Among 11 crystals of two elements, I looked for one with a density of 6.7 g/cm³ within 0.4 g/cm³, calculating the density with PBE in Quantum ESPRESSO for one candidate at a time.

The table below gives the known mean atomic mass of every candidate.

```
candidate	mean atomic mass (u)
Al3Cu (Cmmm)	36.1
SO2 (P4_32_12)	21.4
NaBi (P4/mmm)	116.0
Ba2N (R-3m)	96.2
WP2 (P6_3/mmc)	81.9
MnAu2 (I4/mmm)	149.6
TiIn (R-3m)	81.3
TaW5 (Cmmm)	183.4
Fe2Au3 (I4/mmm)	140.5
LaBr3 (P6_3/m)	94.7
Pt2Ru3 (P-3m1)	138.7
```

Within crystals of two elements, earlier calculations show that the density mostly rises together with the mean atomic mass, such that a higher mean atomic mass means a higher density. The search followed this trend.

My first calculation was for TaW5, giving 18.6 g/cm³. The value exceeds the target. I therefore chose a candidate with a lower mean atomic mass, namely TiIn (81.3 u), and obtained 6.7 g/cm³. With this result inside the tolerance, I identified this crystal as the one sought.